The question is at which share of As replaced by Sb the volume per atom of SnAs (rock salt) reaches 24.3 Å³, within 0.2 Å³. I answered it with calculations using PBE in GPAW. The available runs are at 0, 33.3, 66.7 and 100 %, and computing at any other setting was not possible.

A first run at 66.7 % yields 27.7 Å³. To see which way to go from a value that is too high, a second run at 100 % is needed. It gives 29.4 Å³. Linearly, the last two runs point to about 0 %. I used 0 %, the nearest setting, and got 24.4 Å³. With that, the target is met within tolerance and no further runs are needed.